You vary the pressure for HfAu2 (I4/mmm) until its maximum zone-centre phonon frequency without LO shift comes to 151.87 cm⁻¹ within 0.60 cm⁻¹. The calculations run in MACE 0.3.16 with MACE-MPA-0. Only the settings 0, 2, 4 and 8 GPa are available for runs.

The search begins at 0 GPa, which gives 148.62 cm⁻¹.

The first value is too low, and the setting behind it already lies at the edge of the range. The remaining candidates all lie on one side, and 2 GPa comes next. It yields 151.53 cm⁻¹. This lies within the tolerance, so the search stops.